Finding a target band gap among crystals that contain aluminium

The question was which of 13 crystals that contain aluminium had a band gap of 1.76 eV, within 0.20 eV. It was answered by HSE06@PBE calculations in GPAW 26.7.0, one candidate after another. The structures used here had first been relaxed with PBE. The table below gives the known mean atomic mass of each candidate.

```
candidate,structure,mean atomic mass (u)
Al3AsP2,Imm2,36.3
TaNbAl2O8,Immm,38.0
AlGa4Sb2P3,Cm,64.2
Al2GaIn3AsP5,Cm,58.2
Al2GaInSb4,P-42m,90.7
Al2CdGeO6,R3,33.5
Al5Sb2As3,C2,60.3
AlPO4,P3_121,20.3
Al2InSbAs2,Cm,73.4
Al3InSb4,Amm2,85.4
AlInO3,R3m,38.0
AlGaIn3As2P3,Cm,68.4
LaYAl2O6,P-3m1,37.8
```

For crystals that contain aluminium, earlier results indicated that the band gap is mostly smaller where the mean atomic mass is higher. This was used to pick candidates.

First, Al3InSb4 was calculated, giving 1.34 eV. The result was below the target, and the next candidate was chosen with a lower mean atomic mass. This was AlGaIn3As2P3 (68.4 u), which gave 1.20 eV. Against expectation from the mean atomic mass, the result for AlGaIn3As2P3 moved away from the target. The search continued with other candidates. Since the value was too low, Al5Sb2As3 was calculated next, as its mean atomic mass of 60.3 u was lower. The result was 1.89 eV. This crystal satisfied the target within the tolerance, and no further candidates were checked.